Pressure as a handle on the mean nearest-neighbour distance of CsO (Immm)

We look for the pressure at which CsO (Immm) has a mean nearest-neighbour distance of 2.19 Å, within 0.01 Å, using PBE in GPAW. The set of possible settings is limited to 0, 1, 2 and 4 GPa.

We start at 0 GPa and obtain 2.24 Å.

The value so far is too high. Since pressure usually brings the atoms closer together, the next run uses 1 GPa, which gives 2.23 Å.

A straight line through the last two runs reaches the target at about 5.0 GPa. The nearest available setting is 4 GPa, which gives 2.19 Å.

That is within the tolerance, which ends the search after three runs.

The runs described above are listed here in the sequence in which they were done.

| pressure (GPa) | mean nearest-neighbour distance (Å) |
|---|---|
| 0 | 2.24 |
| 1 | 2.23 |
| 4 | 2.19 |